The question here is at which pressure the lattice parameter a of B2PN (Cmm2) reaches 2.7962 Å, within 0.0010 Å, and we answer it with PET-OMAD-S+D3(BJ) calculations in UPET. Now, runs can be done at 0, 1.5, 3, 4.5 and 6 GPa, but not at any other setting.

We start at 3 GPa, which gives 2.7873 Å. The value so far is too low, and since pressure usually shortens the lattice parameters, the next setting to try is 1.5 GPa, which gives 2.7961 Å. This lands close enough to 2.7962 Å, so we are done after two runs.